The target is a band gap of 0.328 eV ± 0.030 eV. Among 11 crystals that contain arsenic, candidates are calculated one by one using PBE+D3(BJ) (GPAW). The calculations used structures relaxed at the PBE level. The following table lists the known mean atomic mass of each candidate.

```
candidate     structure  mean atomic mass (u)
Ga2AsP             P3m1                 61.34
Ga2SbAs          Pmc2_1                 84.03
Al2Ga3Sb2As3       Imm2                 73.14
Ga3In3Sb4AsP         Cm                 95.55
In6SbAsP2N2        P3m1                 81.30
Al2Ga3As3P2        Imm2                 54.98
Sn3As4            Fd-3m                 93.69
Hg2AsI             P3m1                150.75
Ga2AsP              R3m                 61.34
In4AsP3            Amm2                 78.39
Al4SbAsP2            Cm                 45.82
```

Among crystals that contain arsenic, previous calculations indicate that those with a higher mean atomic mass mostly have a smaller band gap, which is used to select the next candidate. The first candidate, Al4SbAsP2, gives a band gap of 0.817 eV. The next candidate, In4AsP3, has a higher mean atomic mass of 78.39 u, chosen because the last result was too high. Its result is 0.149 eV. A linear estimate in mean atomic mass gives about 69.66 u. The best match left is Al2Ga3Sb2As3 (73.14 u), with 0.346 eV. As this result lies within tolerance of the target value, this crystal is the one sought.